### Finding the pressure at which ZnGeO2 (C2/m) reaches a target change in volume per atom

Find the pressure at which ZnGeO2 (C2/m) has a change in volume per atom of −6.6 %, within 0.2 %. The runs use optB88-vdW in CP2K 2026.2. The search is restricted to 1.5, 3, 4.5 and 6 GPa, since no other settings can be run.

We begin at 4.5 GPa and obtain −5.4 %.

Too high. A single run does not tell the direction, so we try 1.5 GPa as well and get −2.2 %.

By a straight line through the last two runs, the target lies at about 5.6 GPa. Running 6 GPa, the closest available, yields −6.7 %.

Close enough to −6.6 %, within the tolerance. Done.